Which of 11 crystals that contain aluminium had an effective electron mass of 0.319 mₑ, within 0.040 mₑ? To find out, we calculated the effective electron mass of one candidate at a time, using r2SCAN in VASP 6.6.1. The structures used here came from an earlier relaxation with PBEsol. The following table shows the band gap for each candidate, taken from earlier calculations.

| candidate | band gap (eV) |
|---|---|
| Al3Ga4InSb8 (P1) | 0.495 |
| ScAl5N6 (P3m1) | 3.447 |
| YAlGa2N4 (P3m1) | 2.377 |
| AlGaInAs3 (Cm) | 1.071 |
| Sc2Al2InN5 (R3m) | 1.678 |
| Al6GaN7 (R3m) | 3.415 |
| AlGaInP3 (P3m1) | 1.553 |
| Al2HgS4 (spinel) | 1.776 |
| Al3Sb2As (P3m1) | 0.834 |
| ScAlInN3 (Imm2) | 2.417 |
| LaScAl2O6 (I-42m) | 3.529 |

Among crystals that contain aluminium, a larger band gap had mostly gone together with a larger effective electron mass in earlier results. This pattern helped us decide which candidate to try. The search started with AlGaInP3. The calculation gave 0.157 mₑ. The result was below the target. We therefore picked Al2HgS4, with a larger band gap of 1.776 eV, and got 0.157 mₑ. Too low. We moved to a crystal with a larger band gap and chose YAlGa2N4, at 2.377 eV. Its result was 0.240 mₑ. We were below the target. Following the rule of thumb, we tried ScAlInN3, whose band gap of 2.417 eV is larger. The result was 0.555 mₑ. This search did not find a crystal, and it is worth seeing why it stopped. The results so far, read through the search rule, placed the wanted band gap between 2.377 eV and 2.417 eV, and no untried candidate lay in that range. The closest one was YAlGa2N4, with 0.240 mₑ. In total the search took four runs.